Which pressure gives MgZn2O3 (P-3m1) the desired static permittivity

Target: a static permittivity of 15.5 for MgZn2O3 (P-3m1), within 0.3. Setting: pressure. Method: PBE+D4 in the unnamed code. Calculations are available only at 0, 3, 6, 9 and 12 GPa.

The search begins at 0 GPa, with a result of 20.8. The search began at an end of the available settings. That result exceeds the target. The next candidate is 6 GPa, on the only side left. It yields 17.6. A linear estimate from the last two runs gives about 9.9 GPa. We run at 9 GPa, the closest setting, and obtain 16.4. The last two runs suggest, by a straight line, about 11.2 GPa. The closest setting we can use is 12 GPa. It yields 15.5. The tolerance is met, and the search ends here.